This section looks at the density of NbN (NiAs type). We look for the strain along [0001] under uniaxial stress where it equals 8.417 g/cm³, within 0.007 g/cm³. All runs use PBEsol in Quantum ESPRESSO 7.5. Only the following settings are possible for the runs: 0, +1, +2 and +3 %.

The first result, at 0 %, is 8.515 g/cm³.

The value so far is too high. We know that stretching a crystal usually lowers its density. So the next run used +2 %. It gave 8.416 g/cm³. This is within the tolerance of the target, so the search ends.